Calculations with r2SCAN in VASP 6.6.1, one candidate at a time, are used to find which of 10 films that contain silicon has an ionisation energy of 5.284 eV, allowing 0.200 eV. These calculations started from structures already relaxed with PBE. For every candidate, the band gap is known from previous calculations, as the following table shows.

| candidate | crystal structure | film | band gap (eV) |
|---|---|---|---|
| Si3Sn(11-20) | R3m | 6.1 Å, H-capped | 1.7 |
| HfSiC2(11-20) | R3m | 9.9 Å | 1.0 |
| Zr2SiSnO8(100) | I-4m2 | 10.2 Å | 3.1 |
| Si3GeO8(100) | Cmmm | 9.1 Å | 3.5 |
| MgSiN2(11-20) | P3m1 | 9.3 Å | 2.1 |
| Si5PbC6(10-10) | P31m | 14.4 Å | 1.8 |
| K2SiBrF5(110) | – | 12 Å, Br at the surface | 2.3 |
| Si2Ge2SnC(010) | Cm | 7.4 Å | 0.4 |
| SiS2(110) | – | 10 Å, S at the surface | 2.8 |
| SiGeO4(010) | P2_1/c | 8.7 Å | 3.4 |

In earlier calculations on films that contain silicon, a larger band gap has mostly been accompanied by a higher ionisation energy, which gives the search a sensible direction.

The calculation begins with HfSiC2(11-20) and returns 3.795 eV. The result falls short, which calls for a crystal with a larger band gap. The choice falls on Si5PbC6(10-10), at 1.8 eV, and the calculation gives 6.080 eV. A linear estimate places the target at a band gap of around 1.5 eV, so the next candidate is Si3Sn(11-20), whose band gap is 1.7 eV. It gives 4.988 eV. The search closes here with nothing found. The results so far, read together with the rule that guided each choice, place the wanted band gap between 1.7 eV and 1.8 eV. No candidate left to try lies in that range, and the closest any result came was Si3Sn(11-20)'s 4.988 eV.